Using PBEsol in VASP, we look for the biaxial strain in the (001) plane at which NiCu (Pmmn) reaches a mean nearest-neighbour distance of 2.4569 Å, allowing a deviation of 0.0008 Å. Runs exist for -0.75, 0, +0.75 and +1.5 % and for no other settings, so the question has to be answered on this grid.

A first calculation at 0 % yields 2.4535 Å. We are below the target, and with only one run the way forward is not clear. At +1.5 % the value is 2.4405 Å. The value moved away from the target, so the next setting is -0.75 %, on the opposite side. The result is 2.4568 Å. This agrees with the target within the tolerance, which concludes the search.

The table below lists every run described above, in the order in which it was made.

```
strain (%)  mean nearest-neighbour distance (Å)
0                                        2.4535
1.5                                      2.4405
-0.75                                    2.4568
```